The target is a volume per atom of 10.612 Å³ for ScN (rock salt), within 0.040 Å³. The setting to vary is the pressure. Each run uses r2SCAN in GPAW. The available settings are 0, 5, 10, 15 and 20 GPa, and no others.

Start at 0 GPa. The result is 11.380 Å³. So far the value is too high. Since pressure lowers the volume per atom, we move to 10 GPa. The result is 10.901 Å³. A linear estimate from the last two runs gives about 16.0 GPa. The closest setting we can use is 15 GPa. The result is 10.695 Å³. This moved toward the target, but not far enough. The next run is at 20 GPa. It gives 10.507 Å³. No available setting hits 10.612 Å³. It lies between the results for 15 GPa and 20 GPa, and both are outside the tolerance. The best is 15 GPa, with 10.695 Å³. A straight line between the two results gives about 17.2 GPa.